At which share of Te replaced by S does the lattice parameter b of Ge2Sb2Te3Se2 (Cm) reach 5.650 Å, within 0.020 Å? SevenNet-0 calculations in SevenNet 0.13.0 answer this. No setting other than 0, 33.3, 66.7 and 100 % can be run.

Starting at 66.7 %, the value is 5.719 Å. This is too high, and a single run does not show which way to go. A second run at 33.3 % gives 5.908 Å. That moved away from the target, so the search turns to 100 % on the other side, which gives 5.610 Å. Between 66.7 % and 100 % the result crosses 5.650 Å, yet neither setting falls within tolerance. The nearer of the two is 100 %, giving 5.610 Å. Interpolating linearly between them gives about 88 % for the target.

The table gives every run from this text, in order of execution.

| share replaced (%) | b (Å) |
|---|---|
| 66.7 | 5.719 |
| 33.3 | 5.908 |
| 100 | 5.610 |